### Search over pressure for a set lattice parameter a in TaBiSe2S2 (P3m1)

This search looks for the pressure giving TaBiSe2S2 (P3m1) a lattice parameter a of 3.4442 Å, with a tolerance of 0.0030 Å. Each run is a PBE+D3(BJ) calculation in the unnamed code. We can run at 0, 1.5, 3 and 4.5 GPa and at no other settings.

The first run, at 0 GPa, gives 3.4877 Å.

Current result too high. Physically, pressure usually shortens the lattice parameters. That points towards 3 GPa, which returns 3.4426 Å.

Inside the tolerance, so no further runs are needed. Two runs in all.